**Effect of strain along [0001] under uniaxial stress on the volume per atom of Si3Ge3N8 (R3)**

The search determines the strain along [0001] under uniaxial stress at which the volume per atom of Si3Ge3N8 (R3) reaches 10.74 Å³ to within 0.02 Å³, using PBEsol calculations in GPAW. Values exist only at -3, -1.5, 0, +1.5 and +3 %, with no intermediate settings.

A first calculation at 0 % yields 10.55 Å³. It is known that stretching a crystal usually gives it more volume. As the value obtained so far is too low, +1.5 % is chosen next and yields 10.64 Å³.

A linear estimate places the target at about +3.2 %. The run at the nearest setting, +3 %, yields 10.73 Å³. This is within the tolerance of the target, and the search ends.

The runs described above are listed below in the order performed.

<table>
<tr><th>strain (%)</th><th>volume per atom (Å³)</th></tr>
<tr><td>0</td><td>10.55</td></tr>
<tr><td>1.5</td><td>10.64</td></tr>
<tr><td>3</td><td>10.73</td></tr>
</table>